Calculations with PET-OMat-S in UPET 0.3.1 are made one candidate at a time, to find which of 9 crystals of space group P-62m has an elastic constant C11 of 318 GPa, within 10 GPa. For every candidate, the mean nearest-neighbour distance is known from previous calculations:

```
candidate    mean nearest-neighbour distance (Å)
Li6CoSb2                                  2.7715
AlRuW                                     2.5170
Mo6Si2Ge                                  2.5716
Li6CoBi2                                  2.7964
YGaPt                                     2.7907
ThNiPb                                    2.8897
Hf3Co3SiGe2                               2.5235
Cs5AgSe3                                  3.2032
Li6CoAs2                                  2.6545
```

A useful pattern holds for crystals of space group P-62m in earlier results: a larger mean nearest-neighbour distance mostly comes with a lower elastic constant C11.

To begin, Mo6Si2Ge is calculated. Its elastic constant C11 is 299 GPa. Below the target, then. Next in line is Hf3Co3SiGe2, chosen for its smaller mean nearest-neighbour distance of 2.5235 Å, and it gives 245 GPa. Here Hf3Co3SiGe2 goes the wrong way, which shows that mean nearest-neighbour distance is not the whole story. The search continues. Since the value is below the target, AlRuW follows, its mean nearest-neighbour distance of 2.5170 Å being smaller. It returns 313 GPa. This is the crystal the search was looking for, found after three runs.